## The lattice parameter c of Sc2BeP2S (P-6m2) as a function of pressure

Calculations with PBE in Quantum ESPRESSO serve to find the pressure that brings the lattice parameter c of Sc2BeP2S (P-6m2) to 9.9083 Å, to within 0.0040 Å. Calculations are available only at 0, 1.5, 3 and 6 GPa, so the answer must be chosen from these settings.

The search begins at 0 GPa with a value of 9.9344 Å.
It is known that pressure usually shortens the lattice parameters. The present value is too high, so the search moves to 1.5 GPa and obtains 9.9072 Å.
The target of 9.9083 Å is thereby reached within the tolerance, after two runs in total.
Interpolation between the runs puts the exact value of 9.9083 Å at about 1.44 GPa.